### Selection of a crystal from crystals of three elements by its formation energy

We search among 8 crystals of three elements for a crystal with a formation energy of -0.2549 eV/atom, within 0.0400 eV/atom. We calculate the formation energy for one candidate at a time with LDA in VASP 6.6.1.

We list the known mean atomic mass of the candidates below.

```
candidate          mean atomic mass (u)
HfNi2Sb (Heusler)                   104
Sc4AlN5 (C2/m)                       28
Ta4Si3Ge (Cmmm)                     110
InAg2Sb (Pmm2)                      113
Si2GeN4 (P1)                         26
In4Se3S (P3m1)                       91
In2GeS (R3m)                         84
SrLa3Si8 (C222)                      61
```

Among crystals of three elements, earlier results indicate that the mean atomic mass and the formation energy mostly rise together, with a higher mean atomic mass pointing to a higher formation energy. This guides the search.

The first candidate is HfNi2Sb, whose formation energy comes out at -0.4558 eV/atom. Since the result is too low, the next candidate has a higher mean atomic mass. InAg2Sb (113 u) gives 0.1061 eV/atom. A linear estimate from the last two results places the target near a mean atomic mass of 107 u. The nearest remaining candidate, Ta4Si3Ge with 110 u, yields -0.2390 eV/atom. This crystal fulfils the criterion, which concludes the search.